For Na2AgBi3S6 (C2/m), the biaxial strain in the (001) plane is sought at which the volume per atom equals 23.73 Å³, with a tolerance of 0.02 Å³. The values are obtained from calculations with PBE in the unnamed code. Calculations can be performed only at the following settings: -1, -0.5, 0, +0.5 and +1 %.

A first calculation is carried out at +1 % and returns 24.04 Å³. The result so far is too high. The relation that stretching a crystal usually gives it more volume determines the side on which the search continues, and the calculation at +0.5 % yields 23.94 Å³. Drawing a straight line through the two most recent runs gives an estimate of about −0.55 %. Of the available settings, −0.5 % lies nearest, and the run there gives 23.73 Å³. The target is thereby reached within the tolerance, and the search closes after three runs.